The task in this entry is to find, among 11 crystals of three elements, one whose minimum direct gap is 1.9 eV within 0.1 eV. Each candidate is calculated separately with HSE06 in VASP 6.6.1. Before these calculations I relaxed the crystal structures with a different method, PBE+D3(BJ).

The table below gives the known mean atomic mass of all candidates.

| candidate | mean atomic mass (u) |
|---|---|
| LiBiCl4 (C2/m) | 60 |
| ZrHf2Se6 (P-31m) | 102 |
| ZnPbTe2 (P6_3mc) | 132 |
| MoAsF (R3m) | 63 |
| HfSnO4 (P-3m1) | 60 |
| Mo2TeSe3 (Pmn2_1) | 93 |
| Zn2NCl (R3m) | 45 |
| W2TeSe3 (P2_1/m) | 122 |
| HfSnCl8 (P2) | 58 |
| SiSn3Se8 (P-3m1) | 85 |
| Si3As2O9 (P6_3/m) | 27 |

In earlier results for crystals of three elements, crystals with a higher mean atomic mass mostly had a smaller minimum direct gap. I rely on this when picking the next candidate.

Beginning with LiBiCl4, I get 4.0 eV. To bring the value down I take ZrHf2Se6, whose mean atomic mass of 102 u is higher. It yields 1.9 eV. This crystal meets the target of 1.9 eV, so the search ends here.